Here the question is at which biaxial strain in the (001) plane the volume per atom of IrO2 (rutile) comes to 10.229 Å³ (within 0.020 Å³). Calculations with PBEsol in Quantum ESPRESSO 7.5 provide the answer. Runs are available at -2.25, -1.5, -0.75 and 0 % and at no other settings.

Beginning at 0 %, we find 10.553 Å³. The value so far is too high. Since stretching a crystal usually gives it more volume, the next run moved to −1.5 %, which gave 10.349 Å³.

A straight line through the last two runs reaches the target at about −2.38 %. The nearest available setting is −2.25 %, which gives 10.241 Å³. The result falls within the tolerance, so this setting is the one we keep.